### Reaching a target band gap in LiTaO3 (R-3c) by varying the biaxial strain in the (0001) plane

Goal: a band gap of 3.47 eV for LiTaO3 (R-3c), within 0.01 eV, by choosing the biaxial strain in the (0001) plane. Method: r2SCAN, run in VASP. Runs are available only at 0, +1.5, +3 and +4.5 %.

The starting point is 0 %. There the value is 3.74 eV. The first run used an extreme setting. Its value is too high. Only settings on one side remain. The next run uses +1.5 %. It gives 3.68 eV. Right direction, not yet far enough. The run at +3 % yields 3.61 eV. The direction was correct. The step was too short. At +4.5 %, further along, the value is 3.47 eV. This falls within the tolerance. No further runs are needed.